**Determination of the biaxial strain in the (0001) plane at which Cd2SeS (P3m1) attains a specified density**

The density of Cd2SeS (P3m1) is to be brought to 5.155 g/cm³, within 0.006 g/cm³, by adjusting the biaxial strain in the (0001) plane. Each run is a PET-OMat-S+D3(BJ) calculation in UPET. Results can be obtained at -1, -0.5, 0, +0.5 and +1 % and at no other setting.

At 0 %, the starting point, the result is 5.182 g/cm³.

Given that stretching a crystal usually lowers its density, a value that is too high points towards +0.5 %. The run at that setting gives 5.153 g/cm³.

That result lies within the tolerance, and the search is complete.